This page records a search for the biaxial strain in the (100) plane that gives IrRuO4 (Cmmm) a density of 9.54 g/cm³, within 0.02 g/cm³. All runs were made with r2SCAN in VASP. Runs may be carried out at -2.25, -1.5, -0.75 and 0 %, and at no other settings.

At 0 %, a value of 9.33 g/cm³ is found in the first run. Because stretching a crystal usually lowers its density, a value that is too low indicates on which side the next setting should lie. The setting -0.75 % was taken and yielded 9.44 g/cm³. The last two runs are joined by a straight line, which meets the target at about -1.43 %. The nearest setting, -1.5 %, gives 9.54 g/cm³. With this, the target of 9.54 g/cm³ is met within the tolerance, and the search is ended.